This example shows how to search 10 crystals of space group P3m1 for an effective electron mass of 0.37 mₑ, to within 0.01 mₑ, by calculating the effective electron mass of one candidate at a time with PBE in VASP.

Here is the band gap of each candidate, as found in earlier calculations.

```json
[
  {"candidate": "Zn3TeSeS", "band gap (eV)": 0.33},
  {"candidate": "Cd4Te3Se", "band gap (eV)": 0.32},
  {"candidate": "Zn3CdS4", "band gap (eV)": 1.50},
  {"candidate": "Al5GaIn2N8", "band gap (eV)": 0.92},
  {"candidate": "Zn5HgSe3S3", "band gap (eV)": 0.74},
  {"candidate": "Zn8Te3SeS4", "band gap (eV)": 0.46},
  {"candidate": "La5YO9", "band gap (eV)": 3.80},
  {"candidate": "K2Pb2SbP", "band gap (eV)": 0.30},
  {"candidate": "ZnS", "band gap (eV)": 2.02},
  {"candidate": "YAl2BN4", "band gap (eV)": 1.95}
]
```

For crystals of space group P3m1, earlier results suggest that the effective electron mass is mostly larger where the band gap is larger. This is our guide in choosing the next candidate.

We start with La5YO9, whose effective electron mass comes out as 1.96 mₑ. The result is above the target, so the next candidate should have a smaller band gap. We choose Zn5HgSe3S3, with 0.74 eV, and get 0.10 mₑ. Fitting a straight line to the last two results, we expect the target near a band gap of 1.18 eV. We try Al5GaIn2N8, the nearest remaining candidate at 0.92 eV, and get 0.23 mₑ. Too low. Following the rule of thumb, we move to a larger band gap and try YAl2BN4 (1.95 eV), which gives 0.37 mₑ. That falls within the tolerance, so the search among the crystals is complete.